Finding the biaxial strain in the (001) plane at which the maximum zone-centre phonon frequency without LO shift of RuAs2 (Pnnm) is 293.4 cm⁻¹, within 1.0 cm⁻¹, took several PBE calculations in VASP, which I describe below. Bear in mind that the calculations can be set up at 0, +1, +2 and +3 % and at no other settings.

At +1 %, the first calculation came out at 283.9 cm⁻¹. The value was too low. A single run says nothing about the direction, so the second run went to +3 %, where the result was 266.0 cm⁻¹. A linear estimate from the last two runs gives roughly -0.1 %, and since 0 % is the nearest available setting, I ran that and obtained 292.8 cm⁻¹. Since this lies within the tolerance, the search was complete after three runs.